The electron affinity of Si (diamond) depends on the thickness of a hydrogen-capped film with (111) faces. We look for the setting that gives 3.637 eV, within 0.009 eV. Each run uses SCAN in GPAW. Only a fixed set of settings is available: 9.4, 12.6, 15.7 and 18.8 Å.

We begin with 15.7 Å. This gives 3.814 eV. The value is too high. One run does not show which way to go, so we try 9.4 Å. It gives 3.642 eV. This meets the target of 3.637 eV. The search ends.